### Target ionisation energy in films with (11-20) faces

Among 14 films with (11-20) faces, the target is an ionisation energy of 5.42 eV to within 0.10 eV. Calculations use HISS in the unnamed plane-wave code and treat one candidate at a time. The geometries come from a prior relaxation with HSE06.

Values of band gap from earlier calculations are available for all candidates and are shown in the following table.

| candidate | crystal structure | film | band gap (eV) |
|---|---|---|---|
| CuScO2(11-20) | R-3m | 9.6 Å | 4.17 |
| ZnTe(11-20) | P6_422 | 5.0 Å | 2.10 |
| MgTiO3(11-20) | R3c | 7.6 Å | 5.56 |
| RbGaSbH(11-20) | P3m1 | 8.7 Å | 2.16 |
| In4AsP3(11-20) | P3m1 | 4.2 Å | 2.86 |
| ZnAlPS(11-20) | R3m | 13.4 Å | 2.93 |
| Y2ZnNiO6(11-20) | R-3 | 10.9 Å | 2.63 |
| In2O3(11-20) | R-3c | 5.5 Å | 3.02 |
| MgZn2P2(11-20) | P-3m1 | 5.9 Å | 1.51 |
| Pb5Te3Se2(11-20) | R-3m | 8.9 Å | 1.61 |
| La2MgMnO6(11-20) | R-3 | 11.0 Å | 3.84 |
| ZnInAsSe(11-20) | R3m | 12.5 Å | 2.05 |
| ZnSe(11-20) | R3m | 4.0 Å | 3.94 |
| InHgPSe(11-20) | R3m | 8.4 Å | 2.00 |

Among films with (11-20) faces, a larger band gap has mostly gone with a higher ionisation energy in earlier results, and the search uses this as a guide.

1. The first candidate is Y2ZnNiO6(11-20), with an ionisation energy of 7.88 eV.
2. Since the value is above the target, the next candidate has a smaller band gap: MgZn2P2(11-20) at 1.51 eV, giving 5.48 eV.

The search therefore ends: this is the crystal sought.